Goal: a minimum direct gap of 1.06 eV, within 0.10 eV. Candidates: 10 crystals that contain aluminium. Method: PBEsol in the unnamed plane-wave code, one candidate per run.

The mean nearest-neighbour distance of every candidate is known from earlier calculations. Here they are.

| candidate | structure | mean nearest-neighbour distance (Å) |
|---|---|---|
| Al3Ga2As5 | I-4m2 | 2.454 |
| KZr2AlO6 | Amm2 | 1.961 |
| LaYAl2O6 | Imm2 | 1.979 |
| AlB2Sb3 | C222_1 | 2.344 |
| Al3InAs2P2 | C2 | 2.412 |
| Al2Au2SeS3 | C2 | 2.312 |
| Al4GaIn7N12 | P3m1 | 1.997 |
| AlGaP2S8 | C2 | 2.088 |
| Al3GaIn2As6 | P3m1 | 2.484 |
| Al7Sb4As3 | Cm | 2.529 |

For crystals that contain aluminium, those with a larger mean nearest-neighbour distance mostly have a smaller minimum direct gap. This guides the choice.

1. First candidate: AlGaP2S8. Result: 2.20 eV.
2. That is too high. So a crystal with a larger mean nearest-neighbour distance is next: Al2Au2SeS3, with 2.312 Å. It gives 1.85 eV.
3. Above the target. The next candidate, Al3Ga2As5, has a larger mean nearest-neighbour distance of 2.454 Å. It gives 1.11 eV.

This crystal matches the target. The search ends.